Calculations with PBE, run in PySCF, are used to find the thickness of a film with (110) faces at which PbSe (rock salt) has a minimum direct gap of 0.63 eV to within 0.05 eV. All structures were relaxed with LDA before these calculations. Runs can be performed only at 4.4, 8.7, 13.1 and 17.4 Å.

First run: 1.72 eV at 4.4 Å.

An extreme setting was tried first and gave too high a value. The remaining options all lie on one side, so 8.7 Å comes next: 1.08 eV.

The last step went the right way but not far enough, so the next run is at 17.4 Å. It gives 0.64 eV.

The run at 17.4 Å gives 0.64 eV, which meets the target of 0.63 eV.

The complete set of runs, listed in the order performed, is as follows.

| thickness (Å) | minimum direct gap (eV) |
|---|---|
| 4.4 | 1.72 |
| 8.7 | 1.08 |
| 17.4 | 0.64 |